The volume per atom of Ti3NbO8 (P2/m) as a function of biaxial strain in the (010) plane: locating a target value

Using r2SCAN in VASP, we search for the biaxial strain in the (010) plane at which the volume per atom of Ti3NbO8 (P2/m) equals 10.933 Å³, give or take 0.020 Å³. Calculations are available only at -1, 0, +1 and +2 %, so the answer has to be one of these settings.

At 0 %, the starting point, the result is 10.798 Å³. At present the result is too low. We know that stretching a crystal usually gives it more volume, and this points towards +1 %. That setting gives 10.941 Å³. The result is therefore acceptable and no further runs are needed.